At what biaxial strain in the (001) plane does the volume per atom of WMoSi4 (P2) reach 12.840 Å³, to within 0.020 Å³? We answer this with calculations using PBEsol in VASP. Calculations can only be run at the following settings: -2.4, -1.6, -0.8 and 0 %.

We start at -0.8 %, which gives 13.126 Å³. Our value is too high. It is known that stretching a crystal usually gives it more volume, so the search continues with -1.6 %. This gives 12.974 Å³.

From a straight line through the two most recent points, the target lies near -2.31 %. At -2.4 %, the nearest available setting, the result is 12.828 Å³. As this falls within the tolerance, we stop the search, having made three runs in total.